## Matching a set minimum direct gap within a group of crystals of space group R-3m

Which of 11 crystals of space group R-3m has a minimum direct gap of 5.4 eV, within 0.2 eV? The minimum direct gap is calculated for one candidate at a time, with PBE in VASP.

The formation energy of every candidate is known from earlier calculations. It is listed in the following table.

\begin{tabular}{lr}
\hline
candidate & formation energy (eV/atom) \\
\hline
Mg4SiGe & -0.2142 \\
BaHgO2 & -1.6209 \\
ZrHgN2 & -0.2904 \\
Ca3Zn2O5 & -2.2606 \\
RbBiO2 & -1.2546 \\
Rb5AuSb2 & -0.4488 \\
NaLiCl2 & -1.8220 \\
YGa3N4 & -0.3191 \\
Ba2HgB2O6 & -2.2400 \\
LiAgCl2 & -1.1232 \\
CsNaF2 & -2.5694 \\
\hline
\end{tabular}

Earlier results for crystals of space group R-3m suggest a rule. A higher formation energy mostly comes with a smaller minimum direct gap. Candidates were chosen with this in mind.

First, Rb5AuSb2 is tried. It gives a minimum direct gap of 0.8 eV. This falls short of the target. CsNaF2 is chosen next, since its formation energy of −2.5694 eV/atom is lower. The result is 5.5 eV. This crystal is the one sought. The search needed two runs in total.